Ca2TaBiO6 (I4/m): reaching a set lattice parameter a by adjusting pressure

This part concerns Ca2TaBiO6 (I4/m). Using LDA calculations in the unnamed code, I search for the pressure at which its lattice parameter a is 5.665 Å, give or take 0.005 Å. For this question I am limited to the settings 0, 2, 4 and 8 GPa, and I cannot place runs between them.

My first calculation was at 0 GPa. The result is 5.696 Å.

The value so far was too high. Since pressure usually shortens the lattice parameters, I moved to 2 GPa, on the side this points to, and obtained 5.666 Å.

This meets the target within the tolerance, so I concluded the search after two runs.